The aim is to find the biaxial strain in the (100) plane giving ZrGe3O8 (C222) a minimum direct gap of 4.82 eV, accurate to 0.01 eV. Each run is a GLLB-SC calculation in GPAW 26.7.0. Structures were not relaxed in these runs but taken from a prior relaxation with PBEsol. We can run calculations at -3, -2, -1 and 0 % and at no other settings.

The search begins with a run at 0 %, giving 4.74 eV. The first run used the setting at one end of the range, and its value came out too low. That leaves only the settings on one side, so -1 % is tried next. It gives 4.82 eV. That is within the tolerance, and the search is complete.